Our target is a volume per atom of 13.29 Å³ for Al6Cu3IrRu4 (Amm2), with a tolerance of 0.01 Å³. The setting we vary is the biaxial strain in the (001) plane, and each run uses r2SCAN in the unnamed code. Runs are limited to 0, +0.5, +1 and +1.5 %, and no other setting can be chosen.

The first run, at +0.5 %, gives 13.21 Å³. The next run uses +1.5 %. It was chosen because the value so far is too low and because stretching a crystal usually gives it more volume. The result is 13.37 Å³. A linear estimate based on the last two runs points to about +1.00 %. At +1 %, the closest setting available, we obtain 13.29 Å³. That is close enough to 13.29 Å³ to fall within the tolerance, and the search stops after three runs.